This search goes through 12 crystals that contain lithium to find one with a minimum direct gap of 3.07 eV within 0.20 eV. Candidates are calculated one by one using PBE in CP2K. The crystal structures had been relaxed with PBEsol before these calculations. The following table gives the known mean atomic mass for each candidate.

\begin{tabular}{lrr}
\hline
candidate & structure & mean atomic mass (u) \\
\hline
LiBF4 & Cmcm & 15.6 \\
CsLiTa2O6 & Pmm2 & 59.8 \\
Li8SnO6 & R-3 & 18.0 \\
KLiH2O2 & Pm & 13.3 \\
LiAlH4 & I4\_1/a & 6.3 \\
Li4CrMoO8 & Amm2 & 21.7 \\
NaLi2CuS2 & P-6m2 & 27.4 \\
LiIn2AuSe4 & I-4 & 93.7 \\
RbLiH2O2 & Pm & 21.1 \\
LiPN2 & I-42d & 16.5 \\
K2Li8NbVO10 & P1 & 19.9 \\
Li8PbO6 & R-3 & 23.9 \\
\hline
\end{tabular}

Earlier results for crystals that contain lithium show that those with a higher mean atomic mass mostly have a smaller minimum direct gap. We use this to guide the choice.

The first candidate is Li8SnO6, and its minimum direct gap comes out as 4.04 eV.

That is too high, so we move to a crystal with a higher mean atomic mass: NaLi2CuS2, at 27.4 u. It gives 0.51 eV.

The last two results give a linear estimate of about 20.6 u for the mean atomic mass. Of the crystals still left, RbLiH2O2 is closest at 21.1 u. Its result is 3.06 eV.

RbLiH2O2, with 3.06 eV, meets the target of 3.07 eV. That took three runs.